Which of 11 films that contain scandium has a band gap of 1.08 eV, within 0.06 eV? The band gap is calculated for one candidate at a time, with r2SCAN in VASP. Earlier calculations give the mean nearest-neighbour distance of each candidate. The table lists these values.

| candidate | crystal structure | film | mean nearest-neighbour distance (Å) |
|---|---|---|---|
| Sc2AlSi2(100) | P4/mbm | 19.6 Å | 2.5499 |
| ScAuSi(11-20) | P-6m2 | 8.4 Å | 2.5886 |
| Sc5GaN6(010) | C2/m | 9.4 Å | 2.0780 |
| Sc2AlIn3N6(010) | C2/m | 14.4 Å | 2.1506 |
| ScZn(110) | CsCl type | 7.0 Å | 2.8604 |
| ScAl5N6(010) | C2/m | 13.2 Å | 1.9698 |
| ScInO3(11-20) | R3m | 6.8 Å | 2.0214 |
| ScCu2IN2(11-20) | P-6m2 | 6.5 Å | 2.0744 |
| ScGaN2(10-10) | R-3m | 3.6 Å | 1.9727 |
| ScBN2(11-20) | P3m1 | 6.1 Å | 1.6131 |
| ScAg(110) | CsCl type | 9.6 Å | 2.8626 |

Earlier results for films that contain scandium show a trend. Those with a larger mean nearest-neighbour distance mostly have a smaller band gap. We use this to guide the choice.

The first candidate is ScAl5N6(010). Its band gap comes out at 1.31 eV. Too high. A crystal with a larger mean nearest-neighbour distance is next. ScCu2IN2(11-20) has 2.0744 Å and gives 0.00 eV. Joining the last two results by a straight line points to a mean nearest-neighbour distance near 1.9882 Å. ScGaN2(10-10) is nearest among those left, with 1.9727 Å, and gives 1.12 eV. This is the crystal we were looking for. No more candidates are needed.